Setting the maximum zone-centre phonon frequency without LO shift of MoTeSe (single layer) by varying the biaxial strain in its plane

The task is to find the biaxial strain in its plane at which MoTeSe (single layer) has a maximum zone-centre phonon frequency without LO shift of 308.5 cm⁻¹, to within 0.6 cm⁻¹. Each run uses PBE in CP2K. Runs can only be done at 0, +1, +2 and +3 %. Nothing in between is available.

A first run at +3 % gives a value of 303.2 cm⁻¹. Run 1 was at an end of the available range. The value was too low. The search continues on the one remaining side. Setting +2 % gives 306.6 cm⁻¹. Joining the last two results by a straight line gives about +1.4 % for the target. At +1 %, the nearest setting, the result is 309.8 cm⁻¹. The target lies between the results for +1 % and +2 %, two neighbouring settings, but neither result is within the tolerance. The closest is +1 %, with 309.8 cm⁻¹. A straight line between the two results reaches 308.5 cm⁻¹ at about +1.4 %.